The task is to find which of 12 crystals of space group P2/m comes to a band gap of 1.57 eV, allowing 0.08 eV. The candidates are calculated with vdW-DF-C09 in SIESTA 5.4.2, one at a time. For each candidate, the volume per atom has been calculated before, and the values are given in the table below.

\begin{tabular}{lr}
\hline
candidate & volume per atom (Å³) \\
\hline
ScGaCu2O4 & 11.89 \\
ZrHf2SnS8 & 21.76 \\
NbInP2Cl2 & 21.42 \\
ScAlCu2O4 & 11.33 \\
Bi4Se3S3 & 27.37 \\
NbInP2I2 & 26.34 \\
FeNiPd2 & 13.03 \\
NbInP2Br2 & 24.27 \\
ScAgBr4 & 27.42 \\
ScInCu2O4 & 13.29 \\
Mg6ZnCdO8 & 10.03 \\
LuScIn2N4 & 12.53 \\
\hline
\end{tabular}

For crystals of space group P2/m, previous calculations suggest that a larger volume per atom usually goes together with a smaller value of the band gap. The search made use of this trend.

For the first candidate, ScAlCu2O4, the calculated band gap is 2.06 eV. This is too high, so the next candidate has a larger volume per atom: ScInCu2O4, with 13.29 Å³. It gives 1.33 eV. The last two results give a straight line. The target lies at a volume per atom of about 12.65 Å³. Of the candidates left, LuScIn2N4 is closest (12.53 Å³). It gives 1.55 eV. This is within the tolerance of the target, so this crystal is the one that was looked for.